Among 11 crystals that contain oxygen, one with an isotopically pure lattice thermal conductivity at 300 K of 35.00 W/(m K), within 2.00 W/(m K), is sought. Each candidate gets a separate PET-OMAD-S+D3(BJ) calculation in UPET.

Each candidate's mean atomic mass is known in advance and listed below.

```
candidate         mean atomic mass (u)
GeO2 (rutile)                       35
AlInO3 (R3m)                        38
MgZnO2 (P6_3mc)                     30
HfO2 (P2_1/c)                       70
BaO (P6_3/mmc)                      77
SrO (rock salt)                     52
LiCoO2 (R-3m)                       24
Ba2ZnWO6 (Fm-3m)                    62
ZnO (wurtzite)                      41
Ba2MgWO6 (Fm-3m)                    58
Mg2SiO4 (spinel)                    20
```

Earlier results for crystals that contain oxygen show that a higher mean atomic mass mostly goes with a lower isotopically pure lattice thermal conductivity at 300 K. This guides the choice.

Candidate one is Mg2SiO4, at 38.34 W/(m K).

This is too high, so the next candidate has a higher mean atomic mass: LiCoO2, at 24 u. It gives 35.02 W/(m K).

With this result, the crystal sought is found after two runs.